### Matching a target surface energy among films that contain indium

Target: a surface energy of 0.59 J/m², within 0.06 J/m². Candidates: 11 films that contain indium. Method: PET-MAD-S 1.6 in UPET, one calculation per candidate. For every candidate, earlier calculations provide the mean nearest-neighbour distance, listed below.

| candidate | crystal structure | film | mean nearest-neighbour distance (Å) |
|---|---|---|---|
| In5As2P3(010) | Cm | 4.3 Å | 2.5162 |
| AlIn6(100) | C2/m | 17.5 Å | 3.0697 |
| Al2GaIn2As5(11-20) | R3m | 6.2 Å | 2.4948 |
| GaIn2BiSb2(010) | Imm2 | 6.9 Å | 2.7764 |
| AlIn2As3(010) | Imm2 | 12.6 Å | 2.5211 |
| InPd2As(100) | Pmn2_1 | 5.3 Å | 2.5287 |
| InAlN2(11-20) | R3m | 9.9 Å | 1.9161 |
| AlGaInN3(010) | Cm | 9.8 Å | 1.9073 |
| Ga3InSb2As2(11-20) | P3m1 | 10.7 Å | 2.5303 |
| ScAlInN3(11-20) | P3m1 | 4.7 Å | 2.0816 |
| Ga2InAs3(100) | Imm2 | 6.1 Å | 2.4731 |

Previous results for films that contain indium point to a simple pattern. Where the mean nearest-neighbour distance is larger, the surface energy is mostly lower, and the search follows that.

Candidate one is Al2GaIn2As5(11-20), and it gives 0.71 J/m². Above target. Next is Ga3InSb2As2(11-20), chosen for its larger mean nearest-neighbour distance (2.5303 Å), and it gives 0.40 J/m². The result is below the target. Moving to a smaller mean nearest-neighbour distance, we try In5As2P3(010) (2.5162 Å), which gives 0.55 J/m². This is the crystal we were looking for, found after three runs.